# Tuning the ionisation energy of MgSiN2 (I-42d) by thickness of a film with (110) faces

This search looks for the thickness of a film with (110) faces that brings the ionisation energy of MgSiN2 (I-42d) to 5.360 eV. A deviation of up to 0.001 eV is accepted. All runs use PBEsol in GPAW. Only the settings 4.9, 8.1, 11.4 and 14.7 Å were available for the runs.

At 11.4 Å, the calculation yields 5.358 eV. The result is below the target. With only one point, the direction is unknown. A run at 4.9 Å gives 5.045 eV. The last step went the wrong way. The next run is at 14.7 Å, on the other side. It gives 5.360 eV. This value meets the target of 5.360 eV within the tolerance. The search is complete.